Task: find the strain along [001] under uniaxial stress that gives NiGe (Pnma) a transverse strain of 0.656 %, within 0.060 %. The answer comes from r2SCAN+rVV10 calculations done in the unnamed plane-wave code. The available settings are -2, -1, +1 and +2 %, and no others can be run.

At -1 %, the first value is 0.312 %. So far the result is too low. It is known that a crystal that is stretched in one direction usually shrinks across it. This points to -2 % as the next setting, which gives 0.633 %. This is within the tolerance. The search is complete.